## How the pressure sets the minimum direct gap of Li2O (antifluorite)

In this example, the question is at which pressure the minimum direct gap of Li2O (antifluorite) reaches 5.677 eV, within 0.030 eV. To answer it, we run calculations with PBEsol in VASP. In this tutorial, the only settings we can run are 0, 2, 4 and 8 GPa.

Our first try is at 0 GPa, and it gives 5.329 eV. With the first run at the end of the range and its value too low, the settings on one side are all that is left. The run with 2 GPa gives 5.504 eV. From the last two runs, a linear estimate puts the target at roughly 4.0 GPa. We take 4 GPa, the nearest available setting, and obtain 5.662 eV. This result is close enough to the target of 5.677 eV, and the search stops here after three runs.